The aim is a density of 5.245 g/cm³ for In2AsP (R3m), within 0.020 g/cm³, by changing the biaxial strain in the (0001) plane. Each setting was calculated with PBE+D3(BJ), using CP2K. Since the calculations can only be done at -2.4, -1.2, 0, +1.2 and +2.4 %, the question really comes down to which of these settings gets closest.

A first run at 0 % gives 5.106 g/cm³. The current result is too low, and stretching a crystal usually lowers its density. Putting those two together, the next setting to try was -2.4 %. It gave 5.280 g/cm³. With the target somewhere between -2.4 % and 0 %, the obvious next setting is -1.2 %. The result is 5.192 g/cm³. No setting hits the target. The results for -2.4 % and -1.2 %, which are neighbours in the range, bracket 5.245 g/cm³, but neither is within the tolerance. The closer of the two is -2.4 %, at 5.280 g/cm³. A straight line between them reaches 5.245 g/cm³ at about -1.9 %.